### Screening of crystals of space group R3m that contain sulfur for a target band gap

Among 8 crystals of space group R3m that contain sulfur, a crystal with a band gap of 1.768 eV (tolerance 0.080 eV) was sought. Each candidate was calculated in turn with MS2 in VASP. All calculations used structures previously relaxed at the PBEsol level. For all candidates, the mean atomic mass was available beforehand, as listed below.

\begin{tabular}{lr}
\hline
candidate & mean atomic mass (u) \\
\hline
Zn4CdS5 & 53.42 \\
LiGaTeS & 59.08 \\
Hg5TeSe2S2 & 135.26 \\
CdHg4S5 & 107.51 \\
Zn5TeSe2S2 & 67.66 \\
Mg4TeSeS2 & 45.99 \\
ScAgS2 & 54.24 \\
Mg2TeS & 52.07 \\
\hline
\end{tabular}

For crystals of space group R3m that contain sulfur, earlier results indicated that the band gap was mostly smaller where the mean atomic mass was higher. The search made use of this.

Run one was done for Hg5TeSe2S2 and gave 0.000 eV.

Too low. The next candidate, LiGaTeS, had a lower mean atomic mass (59.08 u) and gave 1.712 eV.

The requirement was met, and no further crystals were examined.